### Which pressure gives ScHO2 (Cmc2_1) the lattice parameter a we want

What pressure puts the lattice parameter a of ScHO2 (Cmc2_1) at 3.210 Å? Within 0.003 Å is good enough. We try settings one by one with r2SCAN+D3(BJ) in VASP 6.6.1. The choices are 0, 2, 4 and 6 GPa. Those are the only settings we can run.

At 0 GPa, the result is 3.249 Å. That's our starting point. Our value is too high. Because pressure usually shortens the lattice parameters, the next step is 4 GPa. It gives 3.216 Å.

Still short of the target. We go further, to 6 GPa. There it's 3.201 Å. We cannot meet the target of 3.210 Å with any setting. The two neighbours 4 GPa and 6 GPa bracket it. Each one misses. The closer one is 4 GPa, at 3.216 Å. Straight-line interpolation gives about 4.8 GPa.